# Protocol: setting the band gap of Rb2PtS2 (Immm) through the biaxial strain in the (001) plane

We look for the biaxial strain in the (001) plane that brings the band gap of Rb2PtS2 (Immm) to 1.104 eV within 0.003 eV, calculating with PBE in CP2K. Within this protocol, a run can be made at each of -3, -1.5, 0, +1.5 and +3 %, and at no setting outside this list.

Run 1 is made at +3 %. It gives 1.004 eV.

At the outer end of the range, the first run fell short of the target. This leaves one direction open, and the protocol continues with +1.5 %. The value obtained there is 1.047 eV.

Assuming a straight-line dependence through the last two runs, the target would be met at about −0.5 %. At 0 %, the nearest available setting, the result is 1.074 eV.

A linear estimate from the last two points puts the target near −1.7 %, so the run is made at −1.5 %, the closest setting available, and gives 1.094 eV.

The change was in the right sense but too small. A run further along, at −3 %, returns 1.110 eV.

The search ends without a match. Between −3 % and −1.5 % there is no further setting, and the target of 1.104 eV lies between their results. Neither is close enough. The nearer result belongs to −3 %, namely 1.110 eV. Interpolating linearly, the target would be reached at about −2.4 %.